**Adjustment of biaxial strain in the (010) plane to meet a minimum direct gap specification for CaMgH4 (P2_1/m)**

Question: at which biaxial strain in the (010) plane does the minimum direct gap of CaMgH4 (P2_1/m) reach 3.148 eV, within 0.005 eV? Calculations with PBE in VASP are used to answer it. Only the following settings can be checked: -2.25, -1.5, -0.75 and 0 %.

At -1.5 %, the starting point, the result is 3.079 eV. Too low. With only one point the direction is unclear, so 0 % was tried next, giving 3.145 eV. The result meets the target (3.148 eV) within tolerance. Search complete.